Which of 16 crystals of space group P-6m2 has a longitudinal speed of sound of 7.47 km/s, within 0.10 km/s? The search answers this by calculating one candidate at a time with SevenNet-0 in SevenNet. The following table gives the mean atomic mass of each candidate, known beforehand.

| candidate | mean atomic mass (u) |
|---|---|
| VW2N3 | 76.8 |
| Nb3MoN4 | 53.8 |
| TiNb2CN2 | 45.6 |
| Zr3MoN4 | 53.2 |
| ZnSiN2 | 30.4 |
| VMo2N3 | 47.5 |
| VCr2N3 | 32.8 |
| NbIr6Mo | 167.8 |
| TiNbAlC | 44.9 |
| ZrMo3N4 | 54.4 |
| YSc2AlO6 | 30.2 |
| ScAlIn2O6 | 39.8 |
| ZrNb3N4 | 53.2 |
| GaInBi2O6 | 69.8 |
| Co3Pd | 70.8 |
| AlCo2Ag | 63.2 |

Among crystals of space group P-6m2, a higher mean atomic mass mostly goes with a lower longitudinal speed of sound. The search uses this to pick candidates.

1. A first calculation for AlCo2Ag yields a longitudinal speed of sound of 4.74 km/s.
2. The result is too low. So the search turns to a lower mean atomic mass. The choice is YSc2AlO6, at 30.2 u. Its result is 7.45 km/s.

The target of 7.47 km/s is reached within the tolerance. This crystal is the answer, found after two runs.